Search among 9 crystals of space group P3m1 for a shear modulus of 197 GPa (tolerance 1 GPa). Each candidate run separately, LDA in GPAW. Mean nearest-neighbour distance for each candidate, from earlier calculations:

| candidate | mean nearest-neighbour distance (Å) |
|---|---|
| Zn3Te2Se | 2.4963 |
| AlGa2As3 | 2.4363 |
| AlGa2P3 | 2.3515 |
| ZrSeS | 2.5687 |
| Al2PN | 2.0125 |
| AlGa2Sb3 | 2.6202 |
| B2PN | 1.6766 |
| Si2GeSnC2 | 1.9803 |
| Al2InSb3 | 2.6586 |

Guide for the search: in earlier results for crystals of space group P3m1, shear modulus mostly falls as mean nearest-neighbour distance rises, a larger mean nearest-neighbour distance going with a lower shear modulus. Began with Zn3Te2Se, which gives 28 GPa. To bring the result up, B2PN is calculated next, with a smaller mean nearest-neighbour distance of 1.6766 Å. It gives 197 GPa. Accepted as the crystal looked for. Total: two runs.